Using PET-OMat-S in UPET, we look for the biaxial strain in the (100) plane at which Al2Ga2SnO8 (C2/m) has a mean nearest-neighbour distance of 1.875 Å, give or take 0.001 Å. The workflow can run calculations only at -1, 0, +1 and +2 %.

We start at 0 % and obtain 1.859 Å. So far the result is too low, and stretching a crystal usually moves its atoms apart. The search therefore moves to +2 %, on the side that corrects this, and obtains 1.875 Å. This meets the target within the tolerance, and the search is complete after two runs.